The task is to find, among 8 crystals of space group P-6m2 that contain nitrogen, a crystal with a mean nearest-neighbour distance of 2.20 Å, within 0.01 Å. We calculate the mean nearest-neighbour distance for one candidate after another, with r2SCAN+D3(BJ)+SOC in the unnamed plane-wave code. We already know the mean atomic mass of each crystal, and the table gives these values.

```
candidate  mean atomic mass (u)
ZrMoN2                       54
TaNb7N8                      59
HfMoN2                       76
Ta7NbN8                      92
AlBPN                        21
TiMoN2                       43
AlBSbN                       43
AlBAsN                       32
```

Among crystals of space group P-6m2 that contain nitrogen, a higher mean atomic mass has mostly gone together with a larger mean nearest-neighbour distance in earlier results. This helps us decide which candidate to try next. We begin with AlBPN, which gives 1.82 Å. The result is below the target. We therefore choose a candidate with a higher mean atomic mass, namely HfMoN2 at 76 u, and obtain 2.18 Å. Since the value is too low, the next candidate should have a higher mean atomic mass. We take Ta7NbN8, with 92 u, which gives 2.20 Å. This crystal is the one we were looking for, so the search ends here.